I look for an ionisation energy of 6.238 eV, within 0.100 eV, among 11 films that contain lithium. The calculations are done with PBEsol in VASP, one crystal at a time.

The table below lists the band gap of every candidate, taken from earlier calculations.

```
candidate         crystal structure                   film  band gap (eV)
LiGaO2(11-20)                  R-3m                  8.7 Å            2.6
Li4SiGeO6(010)                   Cm                  4.7 Å            4.1
Li2PtF6(001)               P4_2/mnm                  9.2 Å            2.4
LiF(001)                  rock salt                 22.0 Å            7.0
LiSiNO(100)                  Pca2_1                  5.2 Å            3.5
Li2Ga2S3O(11-20)                  –  8 Å, O at the surface            2.2
NaLiS2(010)                    C2/m                  9.2 Å            1.3
Li2ScBiS4(010)                 C2/m                  9.4 Å            1.2
Li2SnN2(11-20)                P-3m1                  8.1 Å            0.6
RbLiF2(001)                    C2/c                 11.6 Å            5.2
Li3AgPCl(11-20)                 R3m                  3.5 Å            1.3
```

I rely on a pattern seen earlier for films that contain lithium: those with a larger band gap mostly show a higher ionisation energy.

I start with Li2ScBiS4(010), whose ionisation energy comes out at 5.122 eV. Too low, then. I move to LiSiNO(100), whose band gap is larger at 3.5 eV, and get 5.910 eV. A linear estimate from the last two runs gives a band gap of about 4.5 eV. The closest candidate still available is Li4SiGeO6(010), at 4.1 eV, and it comes out at 5.928 eV. Since the value lies below the target, I choose a crystal with a larger band gap. This is RbLiF2(001) (5.2 eV), which gives 6.061 eV. From a linear estimate based on the last two results, the target should lie near a band gap of 6.7 eV. The closest remaining candidate is LiF(001) (7.0 eV). It gives 7.670 eV. Let me sum up where the search stands after five runs. Judging by the results and the rule I followed, the band gap I need lies between 5.2 eV and 7.0 eV. No candidate left untried has a band gap in that window. The best I found was 6.061 eV, for RbLiF2(001).